GPAW calculations with PBE guide the search. The target is a volume per atom of 13.990 Å³ for Al6CuRu2 (C2/m), within 0.040 Å³. We vary the pressure. Our data set gives results at 0, 2.5, 5 and 10 GPa only.

We start at 0 GPa. The result is 14.205 Å³.

Our current result is too high. Because pressure lowers the volume per atom, we choose 5 GPa next. That run gives 13.741 Å³.

The last two runs give a linear estimate of about 2.3 GPa. We choose 2.5 GPa, the closest setting, and find 13.962 Å³.

We are within the tolerance now, and the search stops after three runs.